## Tuning the density of TiCrBr2O2 (Pmm2) by biaxial strain in the (001) plane

At which biaxial strain in the (001) plane does the density of TiCrBr2O2 (Pmm2) come to 4.50 g/cm³, within 0.01 g/cm³? We answer this with calculations using rVV10 in the unnamed code. The setup permits runs at -3, -2, -1 and 0 %. No intermediate or further settings enter the calculation.

We begin with a run at 0 %. It gives 4.40 g/cm³. So far the value is too low. We know that stretching a crystal usually lowers its density. The next run therefore uses -2 % and returns 4.50 g/cm³. The result meets the target of 4.50 g/cm³ within the tolerance, so the search stops here.